Determination of the thickness of a film with (100) faces at which GaInTe5 (I-4) reaches a target ionisation energy

The question is at which thickness of a film with (100) faces the ionisation energy of GaInTe5 (I-4) equals 5.377 eV, to within 0.010 eV. It is answered by PBEsol calculations carried out in the unnamed code. Runs are available only at the following settings: 4, 7.9, 11.9 and 15.9 Å.

First run: setting 4 Å, result 4.909 eV.
The first run used a setting at one end of the available range and gave a value below the target. Only settings on one side remain. The next run uses 7.9 Å and gives 5.313 eV.
Direction correct, step insufficient. Next run at 15.9 Å: 5.379 eV.
The result agrees with the target of 5.377 eV within the tolerance. The search is complete after three runs.

Runs, in chronological order:

| thickness (Å) | ionisation energy (eV) |
|---|---|
| 4 | 4.909 |
| 7.9 | 5.313 |
| 15.9 | 5.379 |